For La2Zr2O7 (Fd-3m), which strain along [001] under uniaxial stress brings the band gap to 3.70 eV, within 0.01 eV? We calculate it with PBEsol, using VASP 6.6.1. The available runs are at -2.4, -1.6, -0.8 and 0 % only.

At 0 % the result is 3.86 eV.
The first run used an end of the available range and gave a value above the target. Only settings on one side remain, so −1.6 % is run next. It gives 3.76 eV.
The linear estimate from the last two runs is about −2.56 %. The nearest setting we can use is −2.4 %: 3.70 eV.
That is inside the tolerance. No further runs are needed.